The goal is an effective electron mass of 0.450 mₑ, within 0.010 mₑ. The candidates are 11 crystals that contain yttrium. We compute them one by one using PBE in VASP 6.6.1. From earlier calculations, we already know the band gap of each candidate. Here they are.

| candidate | band gap (eV) |
|---|---|
| Y2AlGaIn2N6 (Pm) | 1.2 |
| Y3C2I (P-3m1) | 0.3 |
| YScAl3N5 (Imm2) | 1.1 |
| YSc2In3N6 (Cm) | 1.4 |
| Cs2YAgCl6 (Fm-3m) | 3.7 |
| YScSi2O7 (C2/m) | 4.5 |
| Y2ScAlN4 (Pmm2) | 0.8 |
| YAlIn2N4 (Cmmm) | 0.3 |
| LuYAl2O6 (R3) | 5.3 |
| LaLu2YO6 (P-3m1) | 3.2 |
| Y4Sc2InBN8 (Pm) | 0.8 |

For crystals that contain yttrium, a larger band gap mostly goes with a larger effective electron mass. That is what earlier results show. So it guides which candidate we pick.

The first candidate is Y3C2I. Its effective electron mass comes out at 0.324 mₑ. We fell short. So we pick Y2ScAlN4, which has a larger band gap of 0.8 eV. The result is 0.453 mₑ. That does it. Y2ScAlN4 gives 0.453 mₑ, which counts as 0.450 mₑ. We needed two runs.